For Zn2CuAs2O8 (P-1), the question is which biaxial strain in the (010) plane gives a volume per atom of 13.027 Å³, to within 0.020 Å³. It is answered with MACE-MPA-0 calculations in MACE 0.3.16. Runs can be performed only at 0, +0.75, +1.5 and +2.25 %.

A first run at 0 % yields 12.827 Å³. +0.75 % is chosen next because the value is too low and stretching a crystal usually gives it more volume. It gives 12.925 Å³.

A straight line through the last two runs reaches the target at about +1.53 %. The nearest available setting is +1.5 %, which gives 13.026 Å³. The result is close enough to the target, and no further runs are needed.

The table below gives every run, in chronological order.

| strain (%) | volume per atom (Å³) |
|---|---|
| 0 | 12.827 |
| 0.75 | 12.925 |
| 1.5 | 13.026 |